Here is our question. Which of 8 crystals of space group P2_1/m that contain nitrogen has a band gap of 3.00 eV, within 0.10 eV? We calculate the band gap for one candidate at a time, using PBE in GPAW 26.7.0. Before these calculations, the structures were relaxed. The method used for that step was PBEsol.

Before starting, look at the mean atomic mass. The table gives it for all candidates.

```
candidate,mean atomic mass (u)
TaWMo2N2,97
HfSiGeN4,48
Hf2GeN4,69
Si2PbN4,46
Zr2TiN3,45
Ge2SiN4,33
HfSi2N4,42
Si2GeN4,26
```

For crystals of space group P2_1/m that contain nitrogen, a higher mean atomic mass mostly goes with a smaller band gap. Earlier results show this. It helps us pick the next candidate.

First we calculate Si2PbN4. The result is 0.98 eV. The target is higher than this. We move to a crystal with a lower mean atomic mass. That is Si2GeN4, at 26 u. The result is 3.72 eV. By a straight line through the last two points, the target lies near 31 u in mean atomic mass. Ge2SiN4 (33 u) is nearest and gives 2.94 eV. That is a match. The crystal meets the target of 3.00 eV, and the search ends after three runs.